Setting the lattice parameter c of Ti6Nb2Si7Ge (Pmmm) by varying the pressure

We determine the pressure at which Ti6Nb2Si7Ge (Pmmm) has a lattice parameter c of 15.0937 Å. The tolerance is 0.0020 Å. Calculations use PBEsol as implemented in GPAW. Calculations are available only at 0, 2, 4 and 6 GPa.

Our first run uses 0 GPa and returns 15.1412 Å. The result to date is too high. The next step follows from the fact that pressure usually shortens the lattice parameters. Setting 2 GPa gives 15.1165 Å.

Fitting a straight line to the last two points gives roughly 3.8 GPa. The nearest setting we can use is 4 GPa. It returns 15.1055 Å. A linear estimate from the last two runs points to about 6.1 GPa. We run the closest available setting, 6 GPa. This yields 15.0928 Å. The target, 15.0937 Å, is thus met within the tolerance. In total the search took four runs.